For CdHgAsBr (R3m), we searched for the strain along [0001] under uniaxial stress yielding a density of 6.44 g/cm³ within 0.01 g/cm³, with each run calculated at the PBEsol level in VASP. Runs can be carried out only at -3.6, -2.4, -1.2 and 0 %, with no intermediate settings.

The first run, at 0 %, gives 6.30 g/cm³. With the current value too low, the choice of the next setting follows from the fact that stretching a crystal usually lowers its density. Accordingly, -1.2 % is calculated next and yields 6.35 g/cm³. A straight line through the last two runs reaches the target at about -3.4 %. The nearest available setting is -3.6 %, which gives 6.44 g/cm³. The value is within the tolerance, which ends the search.